Sought is a crystal among 9 crystals of 5 elements whose band gap is 2.387 eV (within 0.100 eV). Candidates are calculated one after the other with HSE06@PBE, using GPAW 26.7.0. All structures had been relaxed beforehand, with PBE. The table below gives the known mean atomic mass of every candidate.

```json
[
  {"candidate": "AlGaIn2AsP3 (Cm)", "mean atomic mass (u)": 61.8},
  {"candidate": "Mg2Cd2P2BrCl (C2)", "mean atomic mass (u)": 56.3},
  {"candidate": "Li2MgPbP2O8 (P-3)", "mean atomic mass (u)": 31.1},
  {"candidate": "SrZrHfSnO6 (R3m)", "mean atomic mass (u)": 57.2},
  {"candidate": "AlGaInBN4 (Pm)", "mean atomic mass (u)": 34.8},
  {"candidate": "Cd3Pb3Te3Se2S (Cm)", "mean atomic mass (u)": 127.6},
  {"candidate": "Al2Ga3Sb2As2P (Cm)", "mean atomic mass (u)": 68.7},
  {"candidate": "CsKBa4As2Br4 (Imm2)", "mean atomic mass (u)": 99.2},
  {"candidate": "Mg3Cd3Te2SeS3 (P31m)", "mean atomic mass (u)": 70.0}
]
```

Previous calculations on crystals of 5 elements mostly show a smaller band gap for those with a higher mean atomic mass. The search was guided accordingly. Cd3Pb3Te3Se2S is calculated first, and its band gap comes out as 0.585 eV. With the result below the target, Mg3Cd3Te2SeS3 is calculated next, as its mean atomic mass of 70.0 u is lower. This yields 1.787 eV. Following a straight line through the last two results, a mean atomic mass of about 41.2 u should fit. AlGaInBN4, with 34.8 u, is the nearest remaining and gives 2.571 eV. Too high a value is found, so the search moves to a higher mean atomic mass. For Mg2Cd2P2BrCl, with 56.3 u, 2.387 eV is obtained. This crystal is therefore the one that was sought, and the search ends after four runs.